### Working out the pressure needed for a given volume per atom in AlBP2 (P-4m2)

What we set out to find was the pressure that brought the volume per atom of AlBP2 (P-4m2) to 13.98 Å³ within 0.10 Å³, using r2SCAN calculations in GPAW 26.7.0. Only the settings 0, 5, 10, 15 and 20 GPa are admissible for the calculations.

To begin with we ran at 5 GPa, and the result was 15.29 Å³. At this point the value was too high. We knew that pressure lowers the volume per atom, so we moved to 10 GPa, which gave 14.77 Å³. The last change helped but fell short, so the next run went further, at 15 GPa, and gave 14.32 Å³. The linear estimate from the last two runs put the target at about 18.8 GPa, so we went to 20 GPa, the nearest available setting. That gave 13.93 Å³. That was within the tolerance, so we stopped there.